Biaxial strain in the (100) plane as a route to a target minimum optical phonon frequency in Si3Ge (P-4m2)

The aim is to find the biaxial strain in the (100) plane at which Si3Ge (P-4m2) has a minimum optical phonon frequency of 124.6 cm⁻¹, within 0.4 cm⁻¹. Each run is a PBEsol calculation in VASP. The available settings are 0, +1.2, +2.4 and +3.6 %, and no others can be run.

The first run, at 0 %, gives 116.0 cm⁻¹. The first result, from a setting at the edge of the range, falls short of the target. What is left lies on one side of that setting. The run with +1.2 % follows, and its result is 120.0 cm⁻¹. A straight line through the last two runs reaches the target at about +2.6 %. The nearest available setting is +2.4 %, which gives 121.9 cm⁻¹. A straight line through the last two points crosses the target at about +4.1 %. Of the available settings, +3.6 % is nearest. It gives 124.4 cm⁻¹. That lies within the tolerance around the target of 124.6 cm⁻¹. The search stops here.